My aim in this section is to find the pressure at which MoS2 (P6_3/mmc) attains a minimum direct gap of 1.740 eV, to within 0.004 eV. The calculations were done with PBE+D3(BJ), using GPAW. Calculations are available only at the following settings: 0, 1.5, 3 and 4.5 GPa.

The first run, at 0 GPa, gives 1.686 eV. I began at one end of the range of settings, and the result there was too low. All remaining candidates lie on the opposite side, so the second run uses 1.5 GPa. It gives 1.713 eV.

From the last two runs, a linear estimate puts the target at roughly 3.0 GPa. At 3 GPa, the nearest available setting, the result is 1.740 eV. This lies within the tolerance of the target, so I end the search here, after three runs.